# Setting the mean nearest-neighbour distance of BaB6 (Pm-3m) by means of biaxial strain in the (110) plane

The target is a mean nearest-neighbour distance of 1.88 Å for BaB6 (Pm-3m), with a tolerance of 0.01 Å. The setting varied is the biaxial strain in the (110) plane. Each run uses PBE+D3(BJ) in CP2K. Calculations are available only at -3.6, -2.4, -1.2 and 0 %.

A first calculation at 0 % yields 1.94 Å. A result that is too high calls for a change of setting. The change is chosen because stretching a crystal usually moves its atoms apart. −1.2 % is taken next. It yields 1.92 Å. By a straight line through the last two results, the target lies at about −3.6 %. Of the available settings, −3.6 % is nearest. It yields 1.89 Å. The tolerance is met. The search took three runs in total.